Using VASP 6.6.1 with PBE, we search for the biaxial strain in the (100) plane at which Fe2BiSbO6 (Cm) has a strain normal to the plane of 0.38 %, to within 0.06 %. Runs can be done at -2, -1, +1 and +2 %, but not at any setting in between or beyond.

The search begins at +1 %, with a result of -0.21 %. Physics helps here: a crystal that is stretched in a plane usually gets thinner across it. As the current value is too low, we move to -2 %. The result is 0.56 %. A linear estimate from the last two runs points to about -1.3 %. We use -1 %, the nearest setting we can run, and obtain 0.26 %. Between -2 % and -1 %, two neighbouring settings, the result crosses the target of 0.38 %, yet neither result is close enough to count. The best we can offer is -1 %, which gives 0.26 %. Linear interpolation places the target near -1.4 %.